# Dependence of the volume per atom of Sc2AlGaO6 (P-6m2) on biaxial strain in the (10-10) plane

The question addressed here is at which biaxial strain in the (10-10) plane the volume per atom of Sc2AlGaO6 (P-6m2) comes to 11.19 Å³ within 0.02 Å³. Calculations with MACE-MPA-0 in MACE provide the answer. Runs can be carried out at -1.5, -0.75, 0, +0.75 and +1.5 %, and at no other setting.

The first run, at 0 %, gives 10.99 Å³. It is known that stretching a crystal usually gives it more volume. As the result so far is too low, the search moves to +1.5 %, where the value is 11.18 Å³. This value lies within the tolerance of the target, so the search stops here.